We search for the biaxial strain in the (0001) plane that brings the density of YAl3 (P6_3/mmc) to 3.74 g/cm³. The tolerance is 0.01 g/cm³. All runs use PBEsol in GPAW. Runs are possible only at -3.6, -2.4, -1.2 and 0 %.

First run: at 0 %, the value is 3.67 g/cm³. The value so far is too low. We know that stretching a crystal usually lowers its density. This points to −2.4 % as the next setting. It gives 3.80 g/cm³. The last two runs, joined by a straight line, hit the target near −1.3 %. The closest available setting is −1.2 %, which gives 3.74 g/cm³. The tolerance is met, so the search ends. It took three runs in total.